Using PBEsol in VASP, the formation energy was computed candidate by candidate to find, among 13 crystals of four elements, one at -1.21 eV/atom within 0.08 eV/atom.

The table below gives the known mean atomic mass of each candidate.

| candidate | mean atomic mass (u) |
|---|---|
| SrBiNO2 (I4/mcm) | 69 |
| In7Cu2Ag2Au (P2) | 112 |
| Ti2SnPbO6 (I4mm) | 52 |
| Cd2Hg2Te3S (Pm) | 130 |
| Ag2HgSnS4 (Ama2) | 83 |
| TiTa2MoC2 (P3m1) | 88 |
| NaIn3P2Te2 (P-4m2) | 86 |
| Na2CrPdF7 (Imma) | 31 |
| TiCrCN (Cm) | 31 |
| Y3Al2InN6 (Cm) | 43 |
| Y2Sc3GaN6 (P3m1) | 39 |
| CdSiH3F3 (Pmmm) | 25 |
| V2Mn3Ga2Co (R3m) | 58 |

Candidates were chosen according to earlier findings for crystals of four elements, in which a higher mean atomic mass mostly accompanied a higher formation energy.

The first candidate was Cd2Hg2Te3S, with a calculated formation energy of -0.26 eV/atom. As the result was too high, TiTa2MoC2 followed, with a lower mean atomic mass of 88 u. It gave -0.56 eV/atom. The value lay above the target, and the search moved to a lower mean atomic mass. The candidate V2Mn3Ga2Co, with a mean atomic mass of 58 u, gave -0.31 eV/atom. The value for V2Mn3Ga2Co did not follow the rule of thumb and lay further from the target. The mean atomic mass alone thus did not decide the outcome, and the search proceeded. To lower the result, we selected CdSiH3F3, whose mean atomic mass of 25 u was lower, and obtained -1.19 eV/atom. This crystal was therefore identified as the one sought, and the search ended after four runs.